Search of crystals of space group C222 that contain oxygen for a given lattice parameter a

Search across 9 crystals of space group C222 that contain oxygen. Target lattice parameter a: 5.3594 Å ± 0.0100 Å. Each candidate is run with PBE in Quantum ESPRESSO.

Known mean atomic mass for each candidate:

```
candidate,mean atomic mass (u)
HfV2O6,41.82
HfTi3O8,37.51
HfTi2O6,41.14
Ti3NbO8,30.37
ZrHf3O8,62.89
Ti3TaO8,37.71
Si2SnO6,30.10
Ti2GeO6,29.37
Ti3VO8,26.88
```

The choice follows a trend seen before in crystals of space group C222 that contain oxygen. A higher mean atomic mass there mostly means a larger lattice parameter a.

1. Run 1, ZrHf3O8: 5.6714 Å.
2. The result is above target, so HfV2O6, with a lower mean atomic mass of 41.82 u, is next. It gives 5.6459 Å.
3. This is too high, so a crystal with a lower mean atomic mass comes next: Ti3VO8, whose mean atomic mass is 26.88 u. It gives 5.3597 Å.

Match found after three runs: this is the crystal that was sought.